The aim is to find the biaxial strain in the (010) plane that gives TaNbIn2O8 (P2) a mean nearest-neighbour distance of 1.953 Å, to within 0.001 Å. Runs with PBEsol in Quantum ESPRESSO 7.5 settle the question. Runs are available only at the following settings: -1.5, -0.75, 0, +0.75 and +1.5 %.

At -0.75 %, the starting point, the result is 1.956 Å. Going to -1.5 % is the natural next step, because the value is too high and stretching a crystal usually moves its atoms apart. The run at -1.5 % gives 1.953 Å. The result lies within the tolerance, and the search is finished.